The question is at what biaxial strain in the (0001) plane the minimum direct gap of Se (P3_221) equals 1.07 eV, give or take 0.01 eV. Each run is a PBE+D3(BJ) calculation in GPAW. Relaxation of the structures was done separately, with r2SCAN+D3(BJ). Keep in mind that runs are restricted to -1, -0.5, 0, +0.5 and +1 %.

The search begins at -0.5 %, with a result of 0.96 eV.
That falls short of the target. A second run at 0 % should show the direction, and it gives 1.02 eV.
Going by a straight line through the last two results, the target should be near +0.42 %. At +0.5 %, the nearest setting, we get 1.07 eV.
This meets the target, and we stop.